Which of 9 crystals that contain selenium has a formation energy of -0.76 eV/atom, within 0.02 eV/atom? The formation energy is calculated for one candidate at a time with r2SCAN in VASP 6.6.1. The mean atomic mass of each candidate is already known and listed below.

| candidate | mean atomic mass (u) |
|---|---|
| CdHgPbTe2Se (Cm) | 142.4 |
| Mg2GaAgSe4 (Pmn2_1) | 67.8 |
| Cd12TeSeS10 (P1) | 78.2 |
| MgCdSe2 (P-6m2) | 73.7 |
| ZnCdSe2 (P3m1) | 83.9 |
| Cd5Te3Se2 (Cm) | 110.3 |
| Sn2SeS (R-3m) | 87.1 |
| CsAuSe (Cmcm) | 136.3 |
| Cd2Hg2Te2SeS (Pmm2) | 124.0 |

The choice is guided by earlier results for crystals that contain selenium. In these, a higher mean atomic mass mostly comes with a higher formation energy.

Starting with MgCdSe2 gives -1.02 eV/atom.

The result is below the target. The next candidate should have a higher mean atomic mass. Cd5Te3Se2, at 110.3 u, gives -0.63 eV/atom.

Too high. Sn2SeS is chosen next for its lower mean atomic mass of 87.1 u. The result is -0.40 eV/atom.

The run for Sn2SeS went the wrong way. The mean atomic mass evidently does not settle the outcome by itself. Being too high, the last result points to a lower mean atomic mass. Cd12TeSeS10, with 78.2 u, is calculated next and gives -0.76 eV/atom.

The crystal meets the target. No further candidates are needed.